### Biaxial strain in the (110) plane required for a target in-plane stress in ScSb (rock salt)

Calculations with MACE-MPA-0 in MACE 0.3.16 were used to find the biaxial strain in the (110) plane at which the in-plane stress of ScSb (rock salt) came to -0.68 GPa, to within 0.10 GPa. Runs were available for -1, -0.5, +0.5 and +1 %, and only for these.

The search began at -1 %, which gave -1.33 GPa. The result up to this point was too low, and more stretching needs more tensile stress. The search accordingly moved to -0.5 %, where the value was -0.65 GPa. This lay close enough to -0.68 GPa, and the search was ended after two runs. Exactly -0.68 GPa corresponded to about -0.522 %, by interpolation between the runs.